My goal was a density of states near the Fermi level of 0.961 states/eV per atom for Nb2WMo (P2/m), within 0.010 states/eV per atom, by adjusting the share of Nb replaced by Sc. I did the calculations in Quantum ESPRESSO 7.5 at the PBE level. The settings available to me are 0, 6.25, 12.5 and 25 %, and nothing in between.

The first calculation was at 12.5 %. It came out at 0.839 states/eV per atom.

This was too low. To see which way the value moves, I ran 6.25 % as well and got 0.766 states/eV per atom.

From a linear estimate based on the last two results, the target should lie near 22.9 %. I ran the closest available setting, 25 %, and got 0.955 states/eV per atom.

This is close enough to 0.961 states/eV per atom, and the search ended with that run.